Calculations with SevenNet-0 in SevenNet are used to find which of 11 crystals of space group Immm reaches a formation energy of −2.515 eV/atom, within 0.100 eV/atom. We go through the candidates one by one. The mean atomic mass is already known for every candidate. It is listed below.

| candidate | mean atomic mass (u) |
|---|---|
| ZrTi2RuO8 | 35 |
| CuBiO2 | 76 |
| Rb2NbAsP | 74 |
| Zr2Ti2CrN5 | 40 |
| CoNi2Si6 | 38 |
| Hf2TiO6 | 56 |
| Li2Ag2SO | 46 |
| Ti4NbN5 | 35 |
| VW3Si8 | 69 |
| Co2NiCu2 | 61 |
| Ti3SiO8 | 25 |

Earlier results for crystals of space group Immm show that those with a higher mean atomic mass mostly have a higher formation energy. We use this to guide the choice.

We start the search with CoNi2Si6 and obtain −0.418 eV/atom. Too high. To bring the value down, we move to a lower mean atomic mass. The next candidate is Ti3SiO8 with 25 u, and it gives −2.919 eV/atom. The result falls short of the target. So we look for a higher mean atomic mass and take ZrTi2RuO8, with 35 u. Its result is −2.561 eV/atom. The result lies within the tolerance, so we have found the crystal we wanted after three runs.